# Finding a crystal with a chosen minimum direct gap among crystals of space group I4mm

The aim is to find which of 14 crystals of space group I4mm has a minimum direct gap of 3.576 eV, to within 0.200 eV. The minimum direct gap is calculated with HSE06 in VASP, one candidate at a time. The geometries were taken from an earlier relaxation with PBE. For every candidate, the mean atomic mass is known in advance:

<table>
<tr><th>candidate</th><th>mean atomic mass (u)</th></tr>
<tr><td>TiWO5</td><td>44.5</td></tr>
<tr><td>TaSbO5</td><td>54.7</td></tr>
<tr><td>Pb5Te3SeS</td><td>153.0</td></tr>
<tr><td>ZrTiPb2O6</td><td>64.9</td></tr>
<tr><td>ZrTiGe2O6</td><td>38.0</td></tr>
<tr><td>CaLaAlO4</td><td>38.6</td></tr>
<tr><td>Sr2ScS3F</td><td>47.9</td></tr>
<tr><td>BaSrTi2O6</td><td>41.7</td></tr>
<tr><td>Sn2Pb3Te3Se2</td><td>140.0</td></tr>
<tr><td>SrTi2PbO6</td><td>48.7</td></tr>
<tr><td>ScBiSeO2</td><td>73.0</td></tr>
<tr><td>YScInN3</td><td>48.5</td></tr>
<tr><td>TaNbO5</td><td>50.6</td></tr>
<tr><td>Sn5Te3SeS</td><td>108.7</td></tr>
</table>

The choice is guided by earlier results for crystals of space group I4mm: within that group, those with a higher mean atomic mass mostly show a smaller minimum direct gap.

Beginning with Sn5Te3SeS, the result is 0.274 eV. The result is below the target, which points to a crystal with a lower mean atomic mass. ZrTiGe2O6, whose mean atomic mass is 38.0 u, gives 4.221 eV. A linear estimate from the last two results places the target at a mean atomic mass of about 49.6 u. The nearest remaining candidate is SrTi2PbO6, at 48.7 u, which yields 3.640 eV. The crystal sought has therefore been found, after three runs.